Goal: the pressure at which BaHfAl2O6 (P4/mmm) has a lattice parameter a of 3.714 Å, within 0.003 Å. Calculations with r2SCAN in VASP 6.6.1. Runs are possible only at 0, 2.5, 5 and 7.5 GPa.

First run at 0 GPa: 3.735 Å. So far the value is too high. It is known that pressure usually shortens the lattice parameters, so the next run uses 5 GPa and gives 3.708 Å. Target between 0 GPa and 5 GPa, so a run at 2.5 GPa: 3.721 Å. 2.5 GPa and 5 GPa are neighbouring settings, and the target of 3.714 Å falls between their results, yet neither result is within tolerance. The search ends without a match. The closest result is 3.708 Å, for 5 GPa. Linear interpolation puts the target at about 3.8 GPa.

Below is every run from this text, in run order.

\begin{tabular}{lr}
\hline
pressure (GPa) & a (Å) \\
\hline
0 & 3.735 \\
5 & 3.708 \\
2.5 & 3.721 \\
\hline
\end{tabular}